### Finding the thickness of a film with (110) faces that gives TiN (rock salt) a chosen mean nearest-neighbour distance

The thickness of a film with (110) faces is varied until the mean nearest-neighbour distance of TiN (rock salt), calculated with PET-MAD-S 1.6 in UPET 0.3.1, lies within 0.002 Å of 2.043 Å. The choice is limited to 5.9, 7.4, 8.9 and 10.4 Å, since runs are possible only there.

The search starts at 10.4 Å, which gives 2.052 Å. At the first setting, which lies at one end of those available, the value is too high. It follows that the next candidate is 7.4 Å. This run gives 2.027 Å.

The runs at 7.4 Å and 10.4 Å lie on either side of the target. At 8.9 Å, between them, the value is 2.043 Å. The result is within the tolerance, and no further run is needed.